**Searching crystals that contain tin for a given shear modulus**

Among 11 crystals that contain tin, I looked for one with a shear modulus of 109.92 GPa, give or take 4.00 GPa. Each candidate was calculated separately with SevenNet-0 in SevenNet 0.13.0. The table below lists the volume per atom of each candidate, as known from earlier calculations.

<table>
<tr><th>candidate</th><th>structure</th><th>volume per atom (Å³)</th></tr>
<tr><td>Si7SnC8</td><td>Pm</td><td>11.2</td></tr>
<tr><td>Li2MgSnSe2S2</td><td>Pc</td><td>24.6</td></tr>
<tr><td>Si2Sn2Pb</td><td>R3m</td><td>30.7</td></tr>
<tr><td>Li2SnTe3</td><td>Cc</td><td>32.7</td></tr>
<tr><td>NaLaSn2O6</td><td>Imm2</td><td>13.3</td></tr>
<tr><td>Co3Pd4Sn4</td><td>P3m1</td><td>16.7</td></tr>
<tr><td>SiGe4SnN8</td><td>R3m</td><td>10.5</td></tr>
<tr><td>CdSnS3</td><td>R32</td><td>22.9</td></tr>
<tr><td>Sn2Sb2O7</td><td>Fd-3m</td><td>13.6</td></tr>
<tr><td>V6AlSn</td><td>Pm-3</td><td>14.6</td></tr>
<tr><td>HfSiSn2O8</td><td>Cmm2</td><td>11.4</td></tr>
</table>

Earlier results for crystals that contain tin show that a larger volume per atom mostly goes with a lower shear modulus, so that's a useful guide for picking the next candidate.

Starting with V6AlSn, the calculated shear modulus is 45.66 GPa. Since the result is below the target, I picked a crystal with a smaller volume per atom, SiGe4SnN8 with 10.5 Å³, and got 116.17 GPa. The linear estimate from the last two results is a volume per atom of about 10.9 Å³. Si7SnC8 comes closest among those left, with 11.2 Å³, and gives 112.32 GPa. It's within the tolerance, so this is the one. Total: three runs.